**Finding the pressure that gives AlB3N4 (Imm2) the volume per atom we want**

Which pressure gives AlB3N4 (Imm2) a volume per atom of 9.732 Å³, to within 0.030 Å³? We find out by calculating with PBE+D3(BJ) in VASP. We can only run calculations at 0, 0.5, 1, 1.5 and 2 GPa, so those are the settings we have to work with.

The first run, at 1 GPa, gives 9.961 Å³. Right now we are too high. Here the physics helps: pressure lowers the volume per atom. That points us to 1.5 GPa, which gives 9.832 Å³.

A straight line through our last two results says about 1.89 GPa. We pick 2 GPa, the setting nearest to it, and get 9.718 Å³. That falls inside the tolerance around the target, and we are done after three runs.

Here are all the runs we just went through, in the order we made them.

\begin{tabular}{lr}
\hline
pressure (GPa) & volume per atom (Å³) \\
\hline
1 & 9.961 \\
1.5 & 9.832 \\
2 & 9.718 \\
\hline
\end{tabular}